There are 12 crystals of four elements to choose from. The target is a volume per atom of 16.7 Å³, with a tolerance of 1.0 Å³. The candidates are calculated one after another with PET-MAD-S 1.6 in UPET 0.3.1.

The mean atomic mass does not need to be calculated. The table lists it for every candidate.

```
candidate            mean atomic mass (u)
NaIn3Sb2Te2 (P-4m2)                108.27
TiAlIrW (F-43m)                    112.73
NaLaHf2O6 (Fm-3m)                   61.49
WMoS3O (Amm2)                       65.33
Al2Ga2SbAs3 (P3m1)                  67.49
Zn2Ga3InTe8 (C2)                   105.40
Zr3HfCN3 (R3m)                      63.27
AlGa2B3N6 (Cm)                      23.57
Al2GaInSb4 (R3m)                    90.69
Cs2Pb2Br3Cl3 (Amm2)                102.63
Ca2Cd6SiGe (P4mm)                   85.53
Ca3Hg3As2P (P-6)                   100.31
```

Among crystals of four elements, a higher mean atomic mass mostly goes with a larger volume per atom. This is known from earlier results. It helps us choose the next candidate.

I started with Al2GaInSb4. The calculation gives 30.7 Å³. Since the value is too high, the search moves to a lower mean atomic mass. The next candidate is NaLaHf2O6, with 61.49 u. It gives 13.6 Å³. A straight line through the last two results puts the target at a mean atomic mass of about 66.78 u. Of the remaining candidates, Al2Ga2SbAs3 comes nearest, with 67.49 u. It gives 24.3 Å³. A linear estimate from the last two results gives a mean atomic mass of about 63.23 u. The closest remaining candidate is Zr3HfCN3, at 63.27 u. Its result is 12.3 Å³. This result is too low. So the next candidate should have a higher mean atomic mass. I chose WMoS3O, with a mean atomic mass of 65.33 u. It gives 16.2 Å³. This crystal meets the target. No further candidates need to be checked.